At which strain along [001] under uniaxial stress does the band gap of Al2In4SbP5 (Pm) reach 0.303 eV, within 0.008 eV? PBE+D3(BJ) calculations in CP2K 2026.2 answer this. You can run the calculation at -4.5, -3, -1.5 and 0 %, but at no other setting.

The run at 0 % comes first and returns 0.223 eV. Since the first run, at an extreme setting, came out too low, the search can only move in one direction. -1.5 % is next and yields 0.300 eV. The result is close enough to 0.303 eV, and the search ends here.